The task is to find which of 15 crystals that contain barium has a maximum zone-centre phonon frequency without LO shift of 250.5 cm⁻¹, within 20.0 cm⁻¹. The maximum zone-centre phonon frequency without LO shift is calculated for one candidate at a time with PBEsol in the unnamed plane-wave code.

Earlier calculations provide the volume per atom for every candidate, as given in the following table.

```
candidate,structure,volume per atom (Å³)
BaZrS3,cubic perovskite,24.65
Ba2ScAl3O8,P3,15.55
BaMn2Si2,I4/mmm,19.35
BaSrHf2O6,Amm2,14.10
Ba3MoO6,C2/m,16.46
BaO,rock salt,20.68
Ba3ZrPb2O9,P4/mmm,15.28
Ba3Zr2HfO9,P-3m1,14.53
BaPb3O4,I4mm,20.44
Ba2HfSe4,I4/mmm,30.14
Ba2InAsO6,P4/mmm,13.53
Ba2ScSbO6,P4/mmm,13.82
BaPdS3,P6_3/mmc,22.11
Ba2ZrSnO6,Fm-3m,14.28
BaW2Se6,C2/m,27.50
```

Earlier results for crystals that contain barium show that those with a larger volume per atom mostly have a lower maximum zone-centre phonon frequency without LO shift. This trend guides the choice of candidates here.

For BaZrS3, the first candidate, the calculation gave 340.2 cm⁻¹.

The result exceeds the target. The next candidate is therefore BaW2Se6, whose volume per atom is larger at 27.50 Å³. Its result was 279.6 cm⁻¹.

A linear estimate from the last two results placed the target at a volume per atom of about 28.87 Å³. The nearest candidate left was Ba2HfSe4 (30.14 Å³), which gave 241.8 cm⁻¹.

The result matches the target of 250.5 cm⁻¹, so this is the crystal that was looked for. The search took three runs.